# Searching crystals that contain scandium for a target band gap

Among 11 crystals that contain scandium, one with a band gap of 3.71 eV (tolerance 0.10 eV) is wanted. Candidates are calculated singly with PBE in CP2K 2026.2.

The formation energy of each candidate is known from earlier calculations:

| candidate | formation energy (eV/atom) |
|---|---|
| ScGa3O6 (Cm) | -2.229 |
| Y3Sc2Al6InN12 (P31m) | -1.210 |
| ScAlIn2N4 (Cm) | -0.673 |
| Sc3AlO6 (R3) | -3.359 |
| LuScAl2O6 (Pmma) | -3.193 |
| ScPd (CsCl type) | -0.927 |
| ScCo3P2 (P6/mmm) | -0.715 |
| Y2Sc2AlN5 (I4/mmm) | -1.587 |
| ScSbSe3 (Immm) | -0.689 |
| ScAl2BiO6 (P-3m1) | -2.492 |
| ScTaZnRe (F-43m) | -0.146 |

Among crystals that contain scandium, a higher formation energy has mostly gone with a smaller band gap in earlier results. The search uses this to pick candidates.

The search begins with ScAlIn2N4, whose band gap is 1.16 eV. Since the value is too low, we choose ScAl2BiO6, whose formation energy is lower at -2.492 eV/atom. The result is 1.99 eV. The result is below the target. We move to a lower formation energy and try Sc3AlO6 (-3.359 eV/atom), which gives 4.33 eV. A straight line through the two latest results suggests a formation energy of about -3.129 eV/atom. The next run is for LuScAl2O6, at -3.193 eV/atom, and gives 3.69 eV. This crystal meets the target of 3.71 eV within tolerance, so the search stops.